Finding the strain along [0001] under uniaxial stress at which MgScGaO4 (R3m) reaches a target band gap

The task is to find the strain along [0001] under uniaxial stress at which MgScGaO4 (R3m) has a band gap of 2.92 eV, to within 0.01 eV. Calculations with PBE, performed in Quantum ESPRESSO, provide the answer. Only the settings 0, +1.5, +3 and +4.5 % can be used in the calculations.

A first calculation is made at 0 %. The result is 3.16 eV. An initial value above the target, obtained at the limit of the range, left settings on only one side to try. Next was +3 %: 3.02 eV. A linear estimate from the last two runs places the target near +5.1 %. We therefore run at +4.5 %, the closest setting available, and obtain 2.93 eV. The result falls within the tolerance, and the search stops after three runs.